This search goes through 10 crystals that contain gallium to find one whose mean nearest-neighbour distance is 3.2350 Å, within 0.0500 Å. Candidates are run one at a time with PBE in VASP.

Each candidate's mean atomic mass is known in advance. The values are:

```
candidate   structure  mean atomic mass (u)
TiGa3O6            R3                 35.30
AgGaS2            R3m                 60.43
BaGaAgF6         P312                 47.66
GaIn7            Cmmm                109.18
Ti2AlGa          Cmmm                 48.11
GaPb        CsCl type                138.46
GaInAs2            C2                 83.60
SrZrGa4Pd4       P4mm                 88.34
InGaZnO4          R3m                 44.85
HoGa3Cd2Co      P-4m2                 93.98
```

For crystals that contain gallium, earlier results suggest that the mean nearest-neighbour distance is mostly larger when the mean atomic mass is higher. The choice of candidates follows this trend.

The search begins with InGaZnO4, whose mean nearest-neighbour distance is 2.0118 Å. Since the value is too low, we pick GaIn7, whose mean atomic mass is higher at 109.18 u. The calculation gives 3.2352 Å. This is the crystal the search was looking for.